### Target mean nearest-neighbour distance in crystals of four elements

Target: a mean nearest-neighbour distance of 2.06 Å, within 0.04 Å. Candidates: 13 crystals of four elements. Method: MACE-MPA-0 in MACE 0.3.16, one candidate at a time.

Candidates and their known mean atomic mass:

```
candidate    structure  mean atomic mass (u)
BaY2NiO5          Immm                 50.43
Sr2ScSbO6         I4/m                 43.80
La4ZrSi2O12        R-3                 47.11
TaInSn2O6       P4/mmm                 62.92
AgAuPd4Sn4          Pm                120.54
Sc2FeGe2Sn4     I4/mmm                 85.10
Ba3Ta2ZnO9       P-3m1                 65.55
ZrTi3Si3Ge          Pm                 48.96
SrSnB2O6           R-3                 32.39
NbAg3Te3Se         R3m                109.79
BaSrCu2O4          P-1                 52.00
CrW2MoO12         Pmm2                 44.23
KBa4Sb3O        I4/mcm                107.74
```

Among crystals of four elements, a higher mean atomic mass mostly goes with a larger mean nearest-neighbour distance. Earlier results show this, and the search uses it.

Candidate 1 is CrW2MoO12, with a result of 1.79 Å.

Too low. We pick a candidate with a higher mean atomic mass, Ba3Ta2ZnO9 (65.55 u). The result is 2.19 Å.

A straight line through the last two results puts the target at a mean atomic mass of about 58.62 u. Among those left, TaInSn2O6 comes nearest (62.92 u). It gives 2.16 Å.

The result is above the target. Next is BaSrCu2O4, whose mean atomic mass is lower, at 52.00 u. It gives 2.07 Å.

This is the one that was looked for. The search stops after four runs.